Searching crystals that contain zirconium for a desired formation energy

Among 12 crystals that contain zirconium, we look for one with a formation energy of −2.15 eV/atom, within 0.10 eV/atom, calculating the formation energy with PBE in VASP for one candidate at a time.

For reference, the table below lists the volume per atom of each candidate, taken from earlier calculations.

| candidate | volume per atom (Å³) |
|---|---|
| ZrPbSeO2 (P4/mmm) | 19.33 |
| Zr4CoHg (I422) | 20.44 |
| Zr2TiC3 (Immm) | 12.17 |
| ZrHfGe2O8 (Pm) | 11.92 |
| ZrO2 (P2_1/c) | 12.03 |
| ZrHfSnS6 (P3m1) | 21.82 |
| LiZr4AlC2 (P-6m2) | 18.25 |
| ZrHfPb2O6 (I4/m) | 14.29 |
| ZrTi2MoSi8 (C222) | 14.62 |
| Sr2ZrAs4C (C2/m) | 21.73 |
| Zr2Pb3O7 (I4/mmm) | 15.48 |
| Zr2CrN3 (I4/mmm) | 11.38 |

In earlier results for crystals that contain zirconium, candidates with a larger volume per atom mostly also had a higher formation energy, so we let the volume per atom steer the search.

The search starts with ZrO2, which gives −3.46 eV/atom.

To bring the result up, we pick a crystal with a larger volume per atom, namely Zr2Pb3O7 (15.48 Å³), and obtain −2.20 eV/atom.

This is close enough to −2.15 eV/atom to satisfy the tolerance, and we take this crystal as the result.